Which of the crystals with the Heusler structure that contain copper came closest to the wanted lattice parameter a

In this example we had 9 crystals with the Heusler structure that contain copper and wanted to find one with a lattice parameter a of 6.19 Å, within 0.02 Å. We calculated the lattice parameter a with r2SCAN in the unnamed plane-wave code, one candidate at a time. To guide the search, we used the mean atomic mass, which was already known for all candidates. The table below gives it.

| candidate | mean atomic mass (u) |
|---|---|
| LaInCu2 | 95 |
| AlCu2Au | 88 |
| Al2CoCu | 44 |
| ZrAlCu2 | 61 |
| YInCu2 | 83 |
| MgScCu2 | 49 |
| HfInCu2 | 105 |
| TiAlCu2 | 50 |
| ScInCu2 | 72 |

Among crystals with the Heusler structure that contain copper, a higher mean atomic mass had mostly gone together with a larger lattice parameter a in earlier results. This pattern helped us decide which candidate to try. As the first candidate we took TiAlCu2. The result was 5.98 Å. The result was below the target. We therefore picked ScInCu2, with a higher mean atomic mass of 72 u, and got 6.36 Å. From a linear estimate through the last two points, the target lay near a mean atomic mass of 62 u. The nearest candidate left was ZrAlCu2, with 61 u. Its result was 6.20 Å. Since this matched the target of 6.19 Å closely enough, we had found the crystal we wanted.